Tuning the Debye temperature of AlNi3 (Cu3Au type) through the share of Ni replaced by Pt

The aim of this part of the work was to locate the share of Ni replaced by Pt for which the Debye temperature of AlNi3 (Cu3Au type) equals 292.8 K within a tolerance of 9.0 K. The calculations were carried out with PET-OMat-S in UPET 0.3.1. Since runs are possible only at 0, 16.7, 50, 83.3 and 100 %, the answer is restricted to these values.

Starting at 83.3 %, we obtain 314.9 K. Being too high, this result called for a second run to establish the direction of change. At 50 %, we obtain 361.0 K. A straight line through the last two results reaches the target at about 99 %. The nearest available setting is 100 %, which gives 291.4 K. This is close enough to the target of 292.8 K to fall within the tolerance, which ended the search.